**A crystal among crystals that contain lanthanum with the target mean nearest-neighbour distance**

Here is how I searched 8 crystals that contain lanthanum for a mean nearest-neighbour distance of 1.8258 Å, to within 0.0400 Å. Each candidate was calculated separately with PBEsol+D3(BJ) in GPAW 26.7.0.

The mean atomic mass is already known for every candidate, and I list it below.

```
candidate                  mean atomic mass (u)
LaB6 (Pm-3m)                                 29
LaAlO3 (cubic perovskite)                    43
LaHg3 (Cu3Au type)                          185
LaZn5 (P6/mmm)                               78
LaLuO3 (cubic perovskite)                    72
LaS (rock salt)                              85
La2O3 (P-3m1)                                65
KLaS2 (R-3m)                                 61
```

Earlier results for crystals that contain lanthanum show that those with a higher mean atomic mass mostly have a larger mean nearest-neighbour distance, so I used that to guide my choice.

The first candidate was LaZn5. Its mean nearest-neighbour distance is 2.6503 Å. The result exceeded the target, and a candidate with a lower mean atomic mass was chosen, LaB6 at 29 u. This gave 1.8332 Å. That makes this the crystal I was after, matching 1.8258 Å closely enough.